# Ti2MoN3 (Immm) and pressure: a step-by-step search for a wanted lattice parameter b

Suppose we want the lattice parameter b of Ti2MoN3 (Immm) to be 4.2236 Å, within 0.0030 Å. At which pressure does this happen? We find out through calculations with MACE-MPA-0, run in MACE 0.3.16. Only 0, 4, 8 and 12 GPa are available as settings for the runs, and any answer must be chosen from among them.

Our first calculation, at 12 GPa, yields 4.2097 Å. Because the current value is too low, we need to push it the other way. Here a basic physical fact helps: pressure usually shortens the lattice parameters. Following it, we choose 4 GPa and obtain 4.2427 Å.

A straight line through the last two runs reaches the target at about 8.6 GPa. The nearest setting available is 8 GPa, and it gives 4.2257 Å. The result lies within the tolerance, which means the search is finished. Reaching 4.2236 Å took three runs.